This search covers 8 crystals of space group R3. The aim is a density of 6.5 g/cm³, with a tolerance of 0.1 g/cm³, and the density is computed with CHGNet 0.3.0 in the chgnet package for one candidate at a time.

The following table lists the mean atomic mass of each candidate, known before the search.

```
candidate	mean atomic mass (u)
MnCoSn2O6	44.73
AlB5N6	13.76
WSi3Pb3O12	56.93
WGe3Pb3O12	63.96
Hf2AgSbO6	68.26
TaNbAg2O6	58.56
WSn3Pb3O12	71.24
Hf3Si3N8	52.27
```

Within crystals of space group R3, earlier results link a higher mean atomic mass to a higher density in most cases. This relation shapes the choice of candidates. Our first calculation was for WSi3Pb3O12. Its density is 5.5 g/cm³. Since the value is too low, we picked Hf2AgSbO6, which has a higher mean atomic mass of 68.26 u. The result is 7.4 g/cm³. Drawing a straight line through the last two results, we expect the target at a mean atomic mass of roughly 62.89 u. WGe3Pb3O12, with 63.96 u, is the nearest remaining candidate and gives 5.9 g/cm³. The search has ended without a match. Taken together, the results so far and the rule that guided the search place the wanted crystal at mean atomic mass between 63.96 u and 68.26 u, but none of the untried candidates falls in that range. The nearest result came from WGe3Pb3O12, at 5.9 g/cm³.